## Setting share of Sn replaced by Ge for a target formation energy in Sn3N4 (P6_3/m)

Which share of Sn replaced by Ge gives Sn3N4 (P6_3/m) a formation energy of -0.169 eV/atom? The tolerance is 0.020 eV/atom. Runs with PBEsol in the unnamed plane-wave code settle this. Runs are available only at the following settings: 0, 16.7, 66.7, 83.3 and 100 %.

Run one is at 83.3 %. It gives -0.055 eV/atom. This is too high. One run does not show which way to go. A second run at 66.7 % gives 0.006 eV/atom. The search went the wrong way. Going to the other side, at 100 %, gives -0.156 eV/atom. The result matches the target of -0.169 eV/atom within the tolerance. The search stops after three runs.